A target formation energy among crystals that contain mercury

We seek a crystal among 11 crystals that contain mercury with a formation energy of -0.404 eV/atom, within 0.010 eV/atom. The formation energy is computed for one candidate at a time. The calculations use PBE in GPAW. Below, each candidate appears with its known mean atomic mass.

| candidate | mean atomic mass (u) |
|---|---|
| Zn2CdHgSe4 (P3m1) | 95 |
| Cd3HgSb4S8Cl4 (Pm) | 71 |
| ZnBe3Hg2Te6 (P3m1) | 105 |
| AlGaHg2S4 (I-4) | 78 |
| CdHg3Te2Se2 (Cmm2) | 141 |
| HgSbSe2 (R-3m) | 120 |
| HgZnTe2 (P6_3mc) | 130 |
| CdHg4Te4Se (I-4) | 150 |
| MgCdHg2Te4 (Pmm2) | 131 |
| CdHgSeS (P3m1) | 106 |
| MgTi2Hg3Se8 (C2) | 97 |

The choice rests on earlier results for crystals that contain mercury. There, a higher mean atomic mass mostly comes with a higher formation energy. We start with ZnBe3Hg2Te6. The result is -0.237 eV/atom. The value is too high. We choose AlGaHg2S4, whose mean atomic mass is lower, at 78 u. It returns -0.403 eV/atom. This crystal meets the target of -0.404 eV/atom. The search stops here.